### Films with (001) faces: looking for a chosen electron affinity

This search covers 11 films with (001) faces. The goal is an electron affinity of 2.156 eV within 0.080 eV, and we calculate candidates one at a time using RPBE in SIESTA. For the structures, we relied on a prior relaxation with PBEsol. From earlier calculations, the band gap is already known for every candidate:

```
candidate     crystal structure              film  band gap (eV)
Al4SiO8(001)               C2/m             7.4 Å            2.5
ZrHfO4(001)                P2/c             7.9 Å            3.4
KBrO4(001)               I4_1/a             6.5 Å            3.4
ZrO2(001)                P2_1/c             7.8 Å            3.9
GeSnO4(001)              P2_1/c             4.9 Å            1.1
LiAlO2(001)            P4_12_12            14.1 Å            4.1
Si3Ge2(001)                C2/m  10.6 Å, H-capped            1.3
Mg4ZnO5(001)               Immm            14.9 Å            2.0
YNbO4(001)                 P2/c            10.5 Å            3.5
Ta3N5(001)                 Cmcm             5.1 Å            0.7
HfO2(001)                rutile             6.4 Å            4.4
```

For films with (001) faces, earlier calculations suggest that the band gap and the electron affinity tend to move in opposite directions: a larger band gap mostly means a smaller electron affinity. That guides which candidate to try.

First up is Ta3N5(001), with an electron affinity of 4.002 eV. The value lies above the target, and Al4SiO8(001), whose band gap of 2.5 eV is larger, is tried next. The result is 3.937 eV. The result is too high, so the next band gap should be larger. HfO2(001) has 4.4 eV. It gives 1.709 eV. Drawing a straight line through the last two points, the target should sit at a band gap near 4.0 eV. The closest remaining candidate is LiAlO2(001) at 4.1 eV, which gives 2.159 eV. That fits the target of 2.156 eV, so this crystal is the answer.